The task is to find, among 9 crystals that contain indium, a crystal whose refractive index is 1.508 within 0.050. We use PBE in the unnamed code and calculate one candidate after the other.

For each candidate, the band gap is known from earlier calculations, as shown in the table.

| candidate | band gap (eV) |
|---|---|
| Y3In2N5 (R-3m) | 1.493 |
| ScAl2GaIn2N6 (Cm) | 1.448 |
| AlGa4InN6 (Cm) | 1.531 |
| InF3 (R-3c) | 4.006 |
| Sc3In2N5 (R-3m) | 1.218 |
| LiInTl2F6 (Fm-3m) | 4.083 |
| In2Te5 (I4/m) | 1.048 |
| InCl (Cmcm) | 1.415 |
| ScInN2 (Fd-3m) | 1.559 |

For crystals that contain indium, a larger band gap mostly goes with a lower refractive index, according to earlier results. This helps us decide which candidate to try. Our first run is for ScAl2GaIn2N6, which gives 2.509. Too high. Next is InF3, whose band gap is larger, at 4.006 eV. Its result is 1.513. The result is within the tolerance, and this crystal is the one the search was after.